The task is to find the biaxial strain in its plane at which GeSe (single layer) has a film height of 2.67 Å. A result within 0.01 Å counts. We use LDA in VASP. We can only run the calculation at a fixed set of settings. These are -3, -1.5, 0, +1.5 and +3 %.

We start at 0 %. The result is 2.64 Å. The value is below the target. With a single point we cannot yet see the direction. We try +3 %. The result is 2.57 Å. Fit a straight line to the last two points. The target falls at roughly -1.3 %. So we run at -1.5 %, the nearest setting. We get 2.67 Å. The result lies within the tolerance. The search is over after three runs.